Which of 16 crystals of space group I4_1/amd has a band gap of 0.739 eV, within 0.100 eV? The band gap is calculated for one candidate at a time with PBEsol in GPAW 26.7.0. Before these calculations, the crystal structures had been relaxed with PBE.

For every candidate, the mean atomic mass is known in advance:

| candidate | mean atomic mass (u) |
|---|---|
| TlReS4 | 86 |
| CuRhO2 | 50 |
| LiInO2 | 38 |
| YBiO4 | 60 |
| Sn | 119 |
| NbW | 138 |
| HfTa | 180 |
| ScAlN2 | 25 |
| ScAgSe2 | 78 |
| CoCu | 61 |
| YPO4 | 31 |
| Si | 28 |
| CsReS4 | 75 |
| ZrSnO4 | 46 |
| Ge | 73 |
| LiFeF4 | 23 |

Previous work on crystals of space group I4_1/amd shows that their mean atomic masses and band gaps mostly move in opposite directions, which guides the selection.

For HfTa, calculated first, the result is 0.000 eV.

Since the value falls short of the target, NbW follows, with a lower mean atomic mass of 138 u. It yields 0.000 eV.

The result is below the target. We turn to Sn, whose mean atomic mass is lower at 119 u, and obtain 0.000 eV.

Too low. The next candidate should have a lower mean atomic mass, so we take TlReS4 (86 u). Its result is 0.748 eV.

With a value this close to the target of 0.739 eV, this crystal is the answer, found after four runs.